## Strain along [010] under uniaxial stress as a control on the volume per atom of Ti2AlGa (Cmmm)

I now ask what strain along [010] under uniaxial stress brings the volume per atom of Ti2AlGa (Cmmm) to 16.00 Å³, allowing a tolerance of 0.01 Å³. To find out, I carried out a series of PBE calculations in VASP. Calculations are available only at the following settings: -0.75, 0, +0.75 and +1.5 %.

The run at −0.75 %, with which I began, gives 15.92 Å³. The value so far is too low. Since stretching a crystal usually gives it more volume, I move to +0.75 %, which gives 16.00 Å³. With this result inside the tolerance, no further runs are needed. The search took two runs.